Our task is to find the share of Mg replaced by Cd at which Mg3As2 (Pn-3m) has a volume per atom of 24.5 Å³, within 0.2 Å³. Calculations with r2SCAN+D4, run in the unnamed code, will answer it. We can carry out runs at 0, 16.7, 50, 83.3 and 100 % and at no other settings.

Starting at 50 %, we find 24.1 Å³.
This is too low, and a single run does not tell us which way to go. A second run at 83.3 % gives 25.2 Å³.
No available setting meets the tolerance. The neighbours 50 % and 83.3 % bracket 24.5 Å³, yet both miss it by too much. The best we can offer is 50 %, which gives 24.1 Å³. Interpolating linearly between them puts the target at roughly 62 %.